At which biaxial strain in the (001) plane does the volume per atom of ZrHf2TiO8 (C2/m) come to 11.98 Å³, within 0.01 Å³? This is determined by calculations with HSE06 in VASP 6.6.1. No settings other than 0, +0.5, +1 and +1.5 % can be run.

At 0 %, the first calculation yields 11.93 Å³.

The result so far is too low, and stretching a crystal usually gives it more volume. On that basis the search continues with +1 %, which returns 12.02 Å³.

A straight line through the last two runs reaches the target at about +0.56 %. The nearest available setting, +0.5 %, gives 11.98 Å³.

The search ends here, since the result is close enough to the target. Total: three runs.

Below is the complete list of runs, in the order in which they were performed.

| strain (%) | volume per atom (Å³) |
|---|---|
| 0 | 11.93 |
| 1 | 12.02 |
| 0.5 | 11.98 |